**The biaxial strain in the (001) plane needed for a given mean nearest-neighbour distance of Ca2ScVO6 (I4/m)**

The aim is a mean nearest-neighbour distance of 2.023 Å for Ca2ScVO6 (I4/m), within 0.001 Å, by changing the biaxial strain in the (001) plane. Each setting was calculated with SevenNet-0, using SevenNet 0.13.0. Since the calculations can only be done at -2, -1, 0, +1 and +2 %, the question really comes down to which of these settings gets closest.

A first run at 0 % gives 2.028 Å. The current result is too high, and stretching a crystal usually moves its atoms apart. Putting those two together, the next setting to try was −2 %. It gave 2.015 Å. If the value changed linearly, the target would be reached near −0.8 %. So the next run is at −1 %, the nearest setting available, giving 2.022 Å. That is close enough to 2.023 Å, so no further runs were needed.

So you can follow the steps, I have put all the runs in a table in the order they were made.

| strain (%) | mean nearest-neighbour distance (Å) |
|---|---|
| 0 | 2.028 |
| −2 | 2.015 |
| −1 | 2.022 |